Which of 11 crystals of space group C2/m has an effective hole mass of 1.333 mₑ, within 0.060 mₑ? To answer this, the candidates are calculated one at a time with PBE in VASP. The following table collects known values. It lists the band gap of each candidate, as found in earlier calculations.

```
candidate	band gap (eV)
TiSi3O8	1.7
Li2AgH3	0.9
YSc2Al2N5	0.6
Cd2Sb2O7	0.8
ZrSi3O8	3.0
Y6TaNbO14	3.0
Lu4ZrSe4O4	0.7
Mg3SnPb2Se6	0.7
Mg3Zn2Be3S8	1.1
Si4Ge	0.6
Bi4PBrO4	0.4
```

For crystals of space group C2/m, a larger band gap mostly goes with a larger effective hole mass. The search uses this as a guide.

1. The first candidate is Bi4PBrO4. Its effective hole mass comes out as 0.560 mₑ.
2. This falls short of the target. The next crystal, TiSi3O8, has a larger band gap of 1.7 eV. Its result is 1.529 mₑ.
3. By a linear estimate, the target needs a band gap of about 1.4 eV. Among the remaining crystals, Mg3Zn2Be3S8 is closest (1.1 eV). It gives 0.801 mₑ.

The wanted band gap lies between 1.1 eV and 1.7 eV, judging by the results and the rule that guided the search. No untried candidate falls in this range. The search therefore ends here, after three runs. The closest value was 1.529 mₑ, for TiSi3O8.